Which of 13 crystals of the Cu3Au type has a transverse speed of sound of 1.16 km/s, to within 0.08 km/s? Calculations with PBE in GPAW 26.7.0, one candidate at a time, answer this. The mean nearest-neighbour distance of each candidate is already known from earlier calculations and is listed below.

```
candidate  mean nearest-neighbour distance (Å)
LaSn3                                     3.40
InPt3                                     2.86
GaPt3                                     2.79
NaPb3                                     3.49
MnPt3                                     2.78
FeNi3                                     2.51
Al3Cu                                     2.78
Al3Co                                     2.69
AlPt3                                     2.77
HfIr3                                     2.80
Cu3Ge                                     2.64
NbZn3                                     2.78
Ag3Hg                                     2.99
```

Among crystals of the Cu3Au type, a larger mean nearest-neighbour distance has mostly gone with a lower transverse speed of sound in earlier results. We use this to choose the next candidate.

1. The search begins with InPt3, giving 1.89 km/s.
2. Since the value is too high, a crystal with a larger mean nearest-neighbour distance comes next. That is Ag3Hg, at 2.99 Å, and it yields 1.37 km/s.
3. Too high, then, so we look for a larger mean nearest-neighbour distance and pick LaSn3 (3.40 Å). The result is 1.94 km/s.
4. The result for LaSn3 has moved away from the target, against the rule of thumb, so the mean nearest-neighbour distance is clearly not all that counts. The search continues. Since the value is too high, a crystal with a larger mean nearest-neighbour distance comes next. That is NaPb3, at 3.49 Å, and it yields 1.15 km/s.

This crystal is the one sought, which ends the search after four runs.